**Screening of crystals of four elements for a specified bulk modulus**

Using SevenNet-0+D3(BJ) in SevenNet 0.13.0, we calculated the bulk modulus for one candidate at a time in order to find which of 12 crystals of four elements reaches 24.5 GPa within 5.0 GPa.

The mean nearest-neighbour distance of each candidate, as obtained in earlier calculations, appears in the table below.

```
candidate    structure  mean nearest-neighbour distance (Å)
ZnBe2Cd3Se6         P1                                 2.36
YAl2GaN4         P-42m                                 1.98
Sb4SeS3I4           Pm                                 2.75
InSb3Te4Se2        R3m                                 2.93
NaSn2BiO6       P4/mmm                                 2.18
Zn2Cd2SeS3         R3m                                 2.43
Ga4GeSb2Te          Cm                                 2.56
GaInCu2O4         Pmma                                 1.91
AlGa3In2Sb6       P3m1                                 2.69
Li2GePbTe4         I-4                                 2.71
LuAlSi2O7         C2/m                                 1.70
Ba2TaAlO6        Fm-3m                                 2.16
```

In previous work on crystals of four elements, crystals with a larger mean nearest-neighbour distance were found for the most part to have a lower bulk modulus. This observation informed the order in which candidates were examined. ZnBe2Cd3Se6 was calculated first, with a bulk modulus of 59.2 GPa. The result lies above the target. The next candidate, Ga4GeSb2Te, has a larger mean nearest-neighbour distance (2.56 Å) and gave 40.0 GPa. A straight line through the last two results places the target at a mean nearest-neighbour distance of about 2.72 Å. Of the remaining candidates, Li2GePbTe4 (2.71 Å) comes closest, and it gave 25.9 GPa. This crystal thus satisfies the target of 24.5 GPa and concludes the search.